Screening crystals that contain copper for a chosen density

Our goal is to find, among 12 crystals that contain copper, a crystal with a density of 9.39 g/cm³, to within 0.20 g/cm³. The density is calculated with PBEsol in the unnamed code, one candidate at a time. For every candidate we already know the mean atomic mass, listed below.

```
candidate,structure,mean atomic mass (u)
Al4CuMo,I4/mmm,44.6
Al2CuAg,Heusler,56.3
CuAuSn2,Imm2,124.5
TiCu2Ag,I-4m2,70.7
Mg5CuO6,Cm,23.4
Cu5Ag3,I4/mmm,80.2
CdCu2SiS4,Pmn2_1,49.5
Ni3Cu3Sn2,Pmm2,75.5
ZnCu2GeTeSe3,P1,78.7
GaTlCu2S4,I-42m,66.2
AlNi2Cu,P4/mmm,52.0
AlCuRu2,Heusler,73.2
```

For crystals that contain copper, earlier results suggest that a higher mean atomic mass mostly goes with a higher density. That tells us which candidate to try. We start with TiCu2Ag, and its density comes out as 8.46 g/cm³. As the result falls short of the target, Cu5Ag3, with a higher mean atomic mass of 80.2 u, is calculated next and gives 9.91 g/cm³. The linear estimate from the last two results is a mean atomic mass of about 76.8 u. We take Ni3Cu3Sn2 (75.5 u), the closest one left, and get 9.64 g/cm³. The result exceeds the target. The next choice, AlCuRu2, has a lower mean atomic mass of 73.2 u and gives 9.46 g/cm³. This is the crystal we were looking for, so the search ends here.